# Which of the sulfur-doped crystals has the wanted substitution energy

Among 11 sulfur-doped crystals, which one has a substitution energy of 3.66 eV, within 0.20 eV? PBEsol calculations in Quantum ESPRESSO are run for one candidate at a time.

Known change in volume per atom, taken from earlier calculations, per candidate:

```
candidate  crystal structure                     defect  change in volume (%)
YScInN3                   Cm  S-doped, cell of 24 atoms                  4.14
Ge2SiN4                   Pm  S-doped, cell of 28 atoms                  4.64
LiHF2                   R-3m  S-doped, cell of 32 atoms                  7.50
Ta2W3CN4               P-6m2  S-doped, cell of 40 atoms                  1.60
Zr3NbN4                 Cmmm  S-doped, cell of 32 atoms                  3.00
Al2Ga2PN3               P3m1  S-doped, cell of 32 atoms                  0.08
W2MoN3                 P-6m2  S-doped, cell of 24 atoms                  3.40
Ga2AsN                   R3m  S-doped, cell of 28 atoms                  4.93
Sc3AlN4                 Cmmm  S-doped, cell of 32 atoms                  3.27
Hf2CN                   P2/m  S-doped, cell of 24 atoms                  3.72
Al2GaN3               I4/mmm  S-doped, cell of 30 atoms                  6.38
```

For sulfur-doped crystals, change in volume per atom and substitution energy mostly rise together: a larger change in volume per atom, a higher substitution energy. This guides which candidate comes next.

The search starts with S-doped Hf2CN. The result is 2.30 eV.

Too low. Next is a crystal with a larger change in volume per atom, S-doped Ga2AsN at 4.93 %. Result: −1.25 eV.

The rule of thumb fails for S-doped Ga2AsN. Its result lies further from the target. Other things than the change in volume per atom matter too. Search continues. As the value is too low, a candidate with a larger change in volume per atom is selected, namely S-doped LiHF2, with 7.50 %. Its result is 6.42 eV.

A straight line through the last two points meets the target near a change in volume per atom of 6.58 %. Among those left, S-doped Al2GaN3 is nearest with 6.38 %. Its result is 3.74 eV.

This is the one that was looked for, with the target of 3.66 eV met.